# Screening crystals of four elements for a target Young's modulus

The Young's modulus is to be calculated, candidate by candidate, for 12 crystals of four elements until one matches 70.9 GPa within 8.0 GPa. All runs use PBE in VASP 6.6.1. The table lists the mean nearest-neighbour distance for every candidate, taken from previous calculations.

\begin{tabular}{lrr}
\hline
candidate & structure & mean nearest-neighbour distance (Å) \\
\hline
Li2AlBS4 & I-4 & 2.11 \\
Cs2Mg2BiSb & P4mm & 3.29 \\
CaTiSO2 & P4/mmm & 2.21 \\
SrTiAl2O6 & P4/mmm & 1.98 \\
Al3Ga2Sb3As2 & Cm & 2.56 \\
Cd5Te2SeS2 & I-4m2 & 2.68 \\
ZrHfTi2S8 & P2 & 2.39 \\
Hf2SiSnO8 & P2 & 1.92 \\
AlGa2Sb2As & Imm2 & 2.60 \\
ZrHfGe2O8 & I-4m2 & 1.84 \\
AlCuAsBr & I2\_12\_12\_1 & 2.39 \\
Sc2GaInO6 & P-3m1 & 2.09 \\
\hline
\end{tabular}

The choice of the next candidate follows a trend seen in earlier results for crystals of four elements: a larger mean nearest-neighbour distance mostly accompanies a lower Young's modulus.

1. The search begins with Al3Ga2Sb3As2. Its calculated Young's modulus is 80.5 GPa.
2. Since the value lies above the target, we choose AlGa2Sb2As, a crystal with a larger mean nearest-neighbour distance (2.60 Å). It returns 77.9 GPa.

No further candidates need to be examined, since this crystal meets the tolerance.